We seek the biaxial strain in the plane normal to [001] at which Ir (fcc) has a shortest interatomic distance of 2.642 Å, to within 0.003 Å, and determine it with LDA calculations in the unnamed plane-wave code. Calculations are available only at the following settings: -2, 0, +1 and +1.5 %.

Starting at 0 %, we find 2.695 Å.

It helps here to recall that stretching a crystal usually moves its atoms apart. The value obtained so far is too high, so the next run uses -2 %, on the side this indicates, and yields 2.641 Å.

This is close enough to the target, and no further run is needed.

An interpolation between the runs places the exact value of 2.642 Å at about -1.963 %.